We ask at which biaxial strain in the (0001) plane the volume per atom of NbP (WC type) reaches 15.420 Å³ within 0.030 Å³, and answer this with PBEsol calculations in VASP 6.6.1. We compute this quantity only at -1.5, -0.75, 0, +0.75 and +1.5 %.

Starting at 0 %, we obtain a value of 15.564 Å³.

The value so far is too high. Since stretching a crystal usually gives it more volume, the next run uses −0.75 %, which gives 15.417 Å³. This result lies within the tolerance, and the search ends.